Here we look for a share of Ge replaced by C that brings the lattice parameter b of Si3Ge2Sn (Cm) to 3.99 Å. The tolerance is 0.03 Å. The runs use PBEsol in the unnamed code. The calculations can be done at 0, 25, 50 and 100 %. No other settings are available.

Our first setting is 100 %. It gives 3.42 Å. The first run sat at one end of the settings, and the value was too low. There is nowhere to go but the other way. So the next run uses 50 %, which gives 3.76 Å. A straight line through the last two points meets the target at roughly 16 %. So we try 25 % next. The result is 3.85 Å. The value moved toward the target, but not all the way. The next setting is 0 %, further on. There we get 4.01 Å. Good, that is within the tolerance. No more runs are needed.

The following table sums up the runs. Rows follow the order in which they were made.

```
share replaced (%)  b (Å)
100                  3.42
50                   3.76
25                   3.85
0                    4.01
```